Our search covers 12 films with (100) faces that contain tellurium. The target is an electron affinity of 4.44 eV with a tolerance of 0.04 eV. Each step is one calculation with PBE in CP2K. The crystal structures were relaxed beforehand with PBEsol, a different method from the one used for these values. The band gap of each candidate has been calculated before. These results are collected below.

| candidate | crystal structure | film | band gap (eV) |
|---|---|---|---|
| Sn2Pb3Te4Se(100) | I4mm | 4.5 Å | 0.98 |
| Zn5Te4Se(100) | I-4 | 9.5 Å | 1.37 |
| Pb5TeSe4(100) | C2/m | 12.6 Å | 0.69 |
| Zn2CdTe3(100) | I-4m2 | 8.8 Å | 1.68 |
| TaBiTe4(100) | Pmn2_1 | 5.8 Å | 0.31 |
| CdPb3Te4(100) | C2/m | 21.9 Å | 0.59 |
| BaLiTeF(100) | P4/nmm | 4.5 Å | 2.16 |
| YAgTe2(100) | P-42_1m | 10.4 Å | 0.58 |
| GaInTe5(100) | I-4 | 15.9 Å | 0.90 |
| Sc2GeTe2Se2(100) | Imm2 | 11.2 Å | 0.44 |
| Cd2Hg3Te3Se2(100) | Imm2 | 9.0 Å | 0.93 |
| Sc2TeSe2(100) | I-4m2 | 4.1 Å | 1.27 |

Earlier results for films with (100) faces that contain tellurium show that those with a larger band gap mostly have a smaller electron affinity. We use this to guide the choice. Our first calculation is for Sn2Pb3Te4Se(100). The electron affinity is 3.64 eV. The result falls short of the target. So we look for a smaller band gap and take TaBiTe4(100), with 0.31 eV. Its result is 4.42 eV. The result lies within the tolerance, so we have found the crystal we wanted after two runs.